# Search among films with (110) faces that contain tellurium for a target ionisation energy

Which of 11 films with (110) faces that contain tellurium has an ionisation energy of 4.85 eV, within 0.04 eV? The ionisation energy is calculated with PBEsol in the unnamed code, one candidate at a time.

Values of mean nearest-neighbour distance from prior calculations are available for all candidates:

| candidate | crystal structure | film | mean nearest-neighbour distance (Å) |
|---|---|---|---|
| In2GeTe(110) | I-42d | 6.8 Å | 2.7021 |
| Cd2TeSe(110) | – | 9 Å, Se at the surface | 2.6557 |
| LaBiTe2O(110) | P4/nmm | 8.5 Å | 2.6298 |
| HgTe(110) | zinc blende | 7.0 Å | 2.7717 |
| ReMoTe2S2(110) | Imm2 | 10.1 Å | 2.4499 |
| BeTe(110) | zinc blende | 17.8 Å | 2.4040 |
| Pb5Te4Se(110) | I4/mmm | 9.6 Å | 3.0908 |
| PtSnTe4(110) | Imma | 11.4 Å | 2.6892 |
| ZnTe(110) | zinc blende | 6.4 Å | 2.5839 |
| CdPb4Te5(110) | I4/m | 14.2 Å | 2.9909 |
| Mg5Zn5Te6Se4(110) | – | 11 Å, Se at the surface | 2.5403 |

For films with (110) faces that contain tellurium, previous results indicate that the ionisation energy is mostly lower where the mean nearest-neighbour distance is larger. Candidates are chosen accordingly. The calculation for Cd2TeSe(110), the first candidate, gives an ionisation energy of 5.49 eV. The value lies above the target. The next candidate has a larger mean nearest-neighbour distance: CdPb4Te5(110), at 2.9909 Å, which gives 4.49 eV. The result falls short of the target, so the search turns to a smaller mean nearest-neighbour distance. With HgTe(110), whose mean nearest-neighbour distance is 2.7717 Å, the value is 4.88 eV. This crystal is the one sought, and the search ends here.